I searched for the thickness of a film with (001) faces that gave TiGe2 (Fddd) a density of states near the Fermi level of 0.73 states/eV per atom within 0.01 states/eV per atom, calculating each setting with PBEsol in Quantum ESPRESSO 7.5. The set of settings open to calculation was 6.5, 8.7, 10.9 and 13.1 Å, and nothing else.

I started at 6.5 Å, which gave 1.05 states/eV per atom.

The result from the first run, made at an end setting, was too high. Because no setting existed past that end, the search could only continue in one direction, and 10.9 Å gave 0.73 states/eV per atom.

That matched the target of 0.73 states/eV per atom within the tolerance, so I stopped.